Let's search 11 crystals of space group Cm for one whose minimum direct gap comes to 2.1 eV, within 0.1 eV, calculating one candidate at a time with LDA in Quantum ESPRESSO. Just so it's clear where the structures come from, they had been relaxed with r2SCAN+D3(BJ) beforehand, not with the method used for these values. For every candidate, we already know the mean atomic mass, listed here:

```
candidate   mean atomic mass (u)
Mo4Se7S                     80.7
Al2SeS                      41.2
In2SeS                      85.2
ZnCdBr2Cl2                  68.1
Mo4Se3S5                    65.1
W5Se4S6                     95.2
Zr2Se3S                     75.2
Sb2Te2S                    106.2
AlGaBN3                     24.9
WMoTe2S2                    99.9
WMoSe2S2                    83.6
```

So for crystals of space group Cm, earlier results say the mean atomic mass and the minimum direct gap mostly move in opposite directions. A higher mean atomic mass tends to mean a smaller minimum direct gap, and we pick on that basis. Starting with Mo4Se7S, we get a minimum direct gap of 1.3 eV. This undershoots. The search turns to Mo4Se3S5, whose mean atomic mass is lower at 65.1 u. The result is 1.3 eV. The result lies below the target. The next candidate therefore has a lower mean atomic mass, namely Al2SeS at 41.2 u, and gives 2.1 eV. Here we have it: this crystal is the one we wanted.